# Choice of the thickness of a film with (0001) faces for a given band gap of ZnSnO3 (R-3)

Calculations with PBE+D3 in SIESTA 5.4.2 are used to find at which thickness of a film with (0001) faces the band gap of ZnSnO3 (R-3) comes to 1.944 eV, within 0.050 eV. Structures were taken from an earlier relaxation with PBEsol. Runs are possible only at 4.7, 9.4, 14 and 18.7 Å.

The search begins at 18.7 Å, which gives 1.841 eV. The starting setting was at the edge of the range, and its value is too low. So the search can only move one way. Next is 9.4 Å, with a result of 2.251 eV. The results at 9.4 Å and 18.7 Å bracket the target. We run at 14 Å and get 1.977 eV. The target is met within the tolerance, and the search is complete.